Finding the shear strain between [110] and [001] that gives MnFeNi9Pt (P4mm) a desired mean nearest-neighbour distance

The question here is at which shear strain between [110] and [001] the mean nearest-neighbour distance of MnFeNi9Pt (P4mm) reaches 2.486 Å, within 0.001 Å. Calculations with PET-OMat-S in UPET are used to answer it. Calculations are available only at the following settings: 0, +1.2, +2.4 and +3.6 %.

The first run, at +3.6 %, gives 2.477 Å.

The opening run was placed at the edge of the range of settings. Its result fell short of the target, which leaves only the settings on one side to explore. Moving to +2.4 % gives 2.486 Å. At +2.4 % we obtain 2.486 Å, which meets the target. The search needed two runs.